For Ge4TeSeS2 (I-4m2), we looked for the pressure at which the lattice parameter a was 5.55 Å, give or take 0.01 Å. We ran PBE in GPAW at one setting after another. We could only run calculations at 0, 2, 4 and 8 GPa, so we limited the search to these settings.

At 0 GPa, the first calculation gave 5.67 Å. At this point the value was too high. We knew that pressure usually shortens the lattice parameters, so we chose 4 GPa as the next setting, on the side that this pointed to. It gave 5.55 Å. That was close enough, and the search ended here.